Finding the biaxial strain in the (100) plane that gives InAu7O4 (C2/m) the wanted band gap

The question here is which biaxial strain in the (100) plane gives InAu7O4 (C2/m) a band gap of 0.605 eV, within 0.010 eV, and we settled it with PBE calculations in the unnamed plane-wave code. The available runs are restricted to -2, -1, 0, +1 and +2 %, and intermediate settings were not computed.

We started at 0 %, which gives 0.479 eV.

As the result is too low and the direction is not yet known, a second run at -2 % followed, giving 0.318 eV.

From a straight line through the two latest points, the target should lie at about +1.6 %. The closest setting, +2 %, gives 0.602 eV.

That is close enough to the target, 0.605 eV, and the search stops here after three runs.